Find the biaxial strain in the (111) plane for which the birefringence of MgO (rock salt) equals -0.0082, within 0.0010. The calculations use PBEsol and run in Quantum ESPRESSO. The allowed settings are -1.5, 0, +1.5 and +3 %. We cannot run a calculation at any other setting.

We start at 0 %. The result is 0.0000. This is too high. One run does not show which way to go. So a second run is made at -1.5 %. It gives 0.0095. Fit a straight line to the last two points. The target falls at about +1.3 %. So the next run is at +1.5 %. It gives -0.0086. The target of -0.0082 is reached within the tolerance. The search ends after three runs.